A crystal with a set minimum direct gap, chosen from crystals that contain zirconium

One candidate at a time, LDA calculations in GPAW give the minimum direct gap of 13 crystals that contain zirconium, with the aim of reaching 1.475 eV within 0.080 eV. Before these calculations, the structures were relaxed with PBE+D3(BJ).

For every candidate, the mean atomic mass is known in advance. The values are as follows.

| candidate | mean atomic mass (u) |
|---|---|
| ZrHf3Se3S5 (Pm) | 85.33 |
| ZrS2 (P6_3mc) | 51.78 |
| ZrHfSe2S2 (P3m1) | 81.96 |
| ZrS2 (P2_1/c) | 51.78 |
| ZrSnCl8 (P2) | 49.35 |
| ZrPtSe2S2 (Pm) | 84.73 |
| Zr2Hf2Se3S5 (Cm) | 78.05 |
| ZrSO (P-4m2) | 46.43 |
| ZrHfSe2S2 (Cm) | 81.96 |
| ZrHfBr4Cl4 (P2) | 73.11 |
| ZrHfSnS6 (P3m1) | 64.53 |
| ZrHf3S8 (P-3m1) | 73.60 |
| ZrHf2S6 (P-3m1) | 71.17 |

Since earlier results for crystals that contain zirconium show that those with a higher mean atomic mass mostly have a smaller minimum direct gap, the mean atomic mass of each candidate offered a guide to where its minimum direct gap would lie. For the first candidate, ZrHf2S6, the calculated minimum direct gap is 1.330 eV. The result lies below the target. The next candidate therefore has a lower mean atomic mass: ZrHfSnS6, at 64.53 u, which gives 1.400 eV. The search ends here, as this crystal is the one that was looked for.